## Searching crystals that contain hafnium for a crystal of given effective electron mass

The task is to find which of 12 crystals that contain hafnium reaches an effective electron mass of 1.6 mₑ ±0.1 mₑ. Candidates are run one by one with PBE in CP2K. Previous calculations provide the band gap for each candidate, listed below.

```
candidate	structure	band gap (eV)
Zr2HfSn3O9	Cmmm	1.8
La2Hf2O7	Fd-3m	4.6
Sr2HfPbO6	P4/mmm	0.4
ZrHf2SiO8	I-4m2	4.1
Cs2HfWCl6	P-3m1	0.5
HfCd4SnO8	P2/m	0.8
BaSrHf2O6	Fm-3m	3.6
HfS2O6	Pa-3	3.9
Ba3HfSn2O9	Cmmm	1.7
ZrHf2Si2GeN8	C2	1.8
HfGePbO6	P2	2.0
HfGeO4	I-4m2	2.6
```

Among crystals that contain hafnium, those with a larger band gap have mostly had a larger effective electron mass in earlier results. That guides which candidate to try. First up: HfS2O6, giving 1.1 mₑ. As the value fell short of the target, La2Hf2O7, whose band gap is larger at 4.6 eV, was calculated next and gave 1.6 mₑ. This crystal fits, so the search stops.